This entry records a search among 9 crystals that contain silicon for one with a band gap of 5.7 eV, within 0.2 eV. Candidates are calculated one after another with MS2, using VASP. Earlier calculations give the following formation energy for the candidates:

```
candidate  structure  formation energy (eV/atom)
Si3N4         P6_3/m                      -1.181
HfSiO4      I4_1/amd                      -3.355
HfTiSi2O8      I-4m2                      -3.149
Si2GeO6           C2                      -2.485
SiSn5N8           Pm                       0.044
HfSi2GeO8      I-4m2                      -2.636
HfSi2SnO8      I-4m2                      -2.828
HfMoSi         P-62m                      -0.567
SiO2        P6_3/mmc                      -2.912
```

Earlier results for crystals that contain silicon show that those with a higher formation energy mostly have a smaller band gap, which guides the choice of candidate.

1. The first calculation, for HfSi2SnO8, gives a band gap of 3.5 eV.
2. Since this lies below the target, the next candidate is HfSiO4, with a lower formation energy of -3.355 eV/atom. It gives 5.7 eV.

This crystal is therefore the one that was looked for, and no further candidates need checking.